## Finding the pressure that gives LaCu2 (P6/mmm) the wanted lattice parameter a

Question: which pressure brings the lattice parameter a of LaCu2 (P6/mmm) to 4.2746 Å, within 0.0050 Å? We use r2SCAN calculations in the unnamed plane-wave code to find out. The available settings are 0, 2.5, 5, 7.5 and 10 GPa. No other values can be used.

At 0 GPa, the first run gives 4.3008 Å.

The value so far is too high. Since pressure usually shortens the lattice parameters, we move to 2.5 GPa. It gives 4.2727 Å. That meets the target of 4.2746 Å. No more runs are needed.